# Band gap as a selection criterion within crystals that contain zinc

We searched 12 crystals that contain zinc for one with a band gap of 0.787 eV, to within 0.060 eV. Candidates were calculated one after the other with optB88-vdW in CP2K 2026.2. The crystal structures used here had been relaxed beforehand with r2SCAN.

The table below lists the mean atomic mass of each candidate, which is already known.

```json
[
  {"candidate": "Mg4Zn3O7 (R-3m)", "mean atomic mass (u)": 29},
  {"candidate": "Zn3CdSe4 (P-43m)", "mean atomic mass (u)": 78},
  {"candidate": "ZrZnCu2Se4 (I-42m)", "mean atomic mass (u)": 75},
  {"candidate": "Zn2CdTe3 (P3m1)", "mean atomic mass (u)": 104},
  {"candidate": "ZnO (R3m)", "mean atomic mass (u)": 41},
  {"candidate": "Zn3CdTe2Se2 (Cmm2)", "mean atomic mass (u)": 90},
  {"candidate": "ZnSe (R3m)", "mean atomic mass (u)": 72},
  {"candidate": "ZnCd4Te5 (R3m)", "mean atomic mass (u)": 115},
  {"candidate": "ZnPtSi (half-Heusler)", "mean atomic mass (u)": 96},
  {"candidate": "Mg3ZnTeSe3 (Imma)", "mean atomic mass (u)": 63},
  {"candidate": "V2ZnO6 (C2/m)", "mean atomic mass (u)": 29},
  {"candidate": "ZnCdSe2 (Pmn2_1)", "mean atomic mass (u)": 84}
]
```

Among crystals that contain zinc, a higher mean atomic mass mostly goes with a smaller band gap, according to earlier results. This guides which candidate to try next.

The search begins with ZnCd4Te5. Its band gap is 0.644 eV. The value lies below the target. A crystal with a lower mean atomic mass is therefore next: Zn2CdTe3, whose mean atomic mass is 104 u. It gives 0.719 eV. A straight line through the last two results puts the target at a mean atomic mass of about 94 u. Of the candidates left, ZnPtSi comes nearest (96 u), and it gives 0.000 eV. The result for ZnPtSi moved away from the target, against the rule of thumb, so the mean atomic mass is not all that matters here. The search continues nonetheless. Since the result is too low, we moved to a lower mean atomic mass and calculated Mg3ZnTeSe3 (63 u), obtaining 0.670 eV. The result falls short of the target, which points to a crystal with a lower mean atomic mass. For ZnO, with 41 u, the value is 0.810 eV. The search is complete: this is the crystal being looked for.